The strain along [100] under uniaxial stress is varied until the calculated transverse strain of GaAlAs2 (P-4m2) comes within 0.03 % of -0.22 %. All runs use PET-OMAD-S+D3(BJ) in UPET 0.3.1. Runs are restricted to the settings -1, -0.5, +0.5 and +1 %.

A first calculation at -1 % gives a value of 0.25 %. At this stage the result was too high. It is known that a crystal that is stretched in one direction usually shrinks across it. Accordingly, the search moved to +0.5 %, where the calculated value was -0.14 %. A linear estimate from the last two runs places the target near +0.81 %. The closest available setting is +1 %, which gives -0.27 %. No setting was found. The results for +0.5 % and +1 % enclose the target of -0.22 % without either lying within the tolerance. A straight line between them meets the target at about +0.81 %. Of the two, +1 % gives the nearer value, -0.27 %.